# Setting the minimum direct gap of AlN (wurtzite) by adjustment of the biaxial strain in the (10-10) plane

At what biaxial strain in the (10-10) plane does the minimum direct gap of AlN (wurtzite) come to 4.230 eV, within a tolerance of 0.009 eV? This is settled by calculations at the LDA level in VASP 6.6.1. Calculations are, however, available only at -0.8, 0, +0.8 and +1.6 %, so the answer must be drawn from these settings alone.

Starting at −0.8 %, one obtains 4.424 eV. At the extreme setting tried first, the value came out too high. This leaves only the settings on one side of it, and of these +0.8 % is the next to be tried, yielding 4.306 eV. A linear estimate from the last two points places the target near +1.83 %, so the next run is at +1.6 %, the closest setting available. It gives 4.236 eV. This falls within the tolerance, and the search concludes after three runs.